For Ga3InO6 (Cm), the biaxial strain in the (010) plane is sought at which the density equals 5.603 g/cm³ to within 0.020 g/cm³. The runs use PBE in VASP 6.6.1. Calculations can be done at 0, +1.5, +3 and +4.5 % and at no other setting.

The first value, obtained at 0 %, is 5.851 g/cm³.

It is known that stretching a crystal usually lowers its density. With the current value too high, the search continues at +1.5 %, which yields 5.728 g/cm³.

A straight line through the last two runs reaches the target at about +3.0 %. The nearest setting available is +3 %, which gives 5.604 g/cm³.

The result lies close enough to 5.603 g/cm³, so the search stops after three runs.

The following table gives each of these runs in order of execution.

| strain (%) | density (g/cm³) |
|---|---|
| 0 | 5.851 |
| 1.5 | 5.728 |
| 3 | 5.604 |